Which of 16 crystals of space group P4/mmm has a Young's modulus of 80.2 GPa, within 10.0 GPa? This is found by calculations with PBEsol in VASP, one candidate at a time.

Earlier calculations give the following values of mean nearest-neighbour distance for the candidates.

```
candidate  mean nearest-neighbour distance (Å)
MgZn3O4                                  2.122
YMgNO                                    2.250
Ag2BrCl                                  2.772
CuAgBr2                                  2.749
NbCo2Ir                                  2.609
Zr2NiPd                                  2.780
Pb4TeSe2S                                2.998
SrTiAl2O6                                1.960
NiCu2Ag                                  2.584
AlCdS2F                                  2.261
CaPbS2                                   2.891
Ti2NbAl5                                 2.763
LaSc2S4I                                 2.584
NaPbO2                                   2.269
ZrZn2Ga                                  2.802
LiPb                                     3.041
```

Earlier results for crystals of space group P4/mmm show that those with a larger mean nearest-neighbour distance mostly have a lower Young's modulus. This is used to guide the choice.

1. The search begins with YMgNO. It gives 278.4 GPa.
2. Too high a value is found. Next comes ZrZn2Ga, whose mean nearest-neighbour distance is larger, at 2.802 Å. The result is 183.1 GPa.
3. The value is too high. The next candidate, LiPb, has a larger mean nearest-neighbour distance (3.041 Å). For it, 38.9 GPa is obtained.
4. A straight line through the last two results puts the target at a mean nearest-neighbour distance of about 2.973 Å. Of the crystals left, Pb4TeSe2S comes nearest, with 2.998 Å. It gives 72.9 GPa.

With this crystal, the search is complete after four runs.